**Share of Cl replaced by Br that gives TiCl4 (P2/c) the wanted density**

For TiCl4 (P2/c), the density depends on the share of Cl replaced by Br. This search finds the share of Cl replaced by Br that gives a density of 3.44 g/cm³, within 0.08 g/cm³. The calculations are done with vdW-DF-cx in SIESTA. The available settings are limited to 0, 37.5, 50, 75 and 100 %.

Run one uses 0 %. It yields 2.55 g/cm³.
With 50 %, the second run gives 3.42 g/cm³. It is chosen because the first run, made at the end of the range, gave a value that is too low. Only one side of the range was left to search.
This value lies within the tolerance. The search is complete after two runs.